At which biaxial strain in the (0001) plane does the volume per atom of GaBAs2 (R3m) reach 18.154 Å³, within 0.030 Å³? To answer this, we ran PBE+D4 calculations in CP2K 2026.2. The available runs cover -2.25, -1.5, -0.75 and 0 %, and nothing in between or beyond.

At -1.5 %, the first result is 17.709 Å³. So far the result is too low. We know that stretching a crystal usually gives it more volume, so the search moves to -0.75 %. That run gives 17.935 Å³. From the last two runs, a linear estimate gives roughly -0.02 %. The next run is at 0 %, the nearest available, and gives 18.163 Å³. This lands within the tolerance around the target of 18.154 Å³, so no further runs are needed.

The table below lists every run from the text above, from first to last.

<table>
<tr><th>strain (%)</th><th>volume per atom (Å³)</th></tr>
<tr><td>-1.5</td><td>17.709</td></tr>
<tr><td>-0.75</td><td>17.935</td></tr>
<tr><td>0</td><td>18.163</td></tr>
</table>